### Search over pressure for a target lattice parameter c in TiSn3Se2S6 (C2)

Goal: find the pressure at which the lattice parameter c of TiSn3Se2S6 (C2) reaches 7.21 Å, within 0.01 Å. We run PBEsol calculations in VASP. We can run the calculations only at 0, 0.5, 1 and 1.5 GPa.

We start at 0 GPa and get 7.32 Å. We know that pressure usually shortens the lattice parameters. With the value too high, the next setting is 1 GPa, and it returns 7.25 Å. We fit a straight line to the last two runs, which hits the target near 1.57 GPa. The run at 1.5 GPa, closest to that, gives 7.21 Å. The value is close enough to 7.21 Å, so the search closes after three runs.

The following table collects the runs above in chronological order.

```
pressure (GPa)	c (Å)
0	7.32
1	7.25
1.5	7.21
```